We want to find the pressure at which Mg3Zn2O5 (R-3m) has a density of 4.908 g/cm³, to within 0.010 g/cm³. The calculations use PBE in VASP 6.6.1. Calculations can be done at 0, 2, 4 and 8 GPa and at no other settings.

Starting at 0 GPa, we obtain 4.791 g/cm³. So far the result is too low. We know that pressure raises the density. That points us to 4 GPa, and this run gives 4.908 g/cm³. This lands close enough to 4.908 g/cm³, and we stop.